For Sc2SeS2 (I-4m2), we seek the pressure at which the band gap comes to 0.20 eV within 0.01 eV, using WC calculations in SIESTA. Calculations are available only at 0, 1.5, 3 and 6 GPa, so the answer must be chosen from these settings.

Starting at 3 GPa gives 0.26 eV. The result lies above the target, but one run cannot tell which way the setting should move. A run at 1.5 GPa gives 0.29 eV. From a linear estimate based on the last two runs, the target should lie near 6.0 GPa. The run at 6 GPa, the nearest available setting, gives 0.20 eV. This meets the target of 0.20 eV within the tolerance, and no further runs are needed.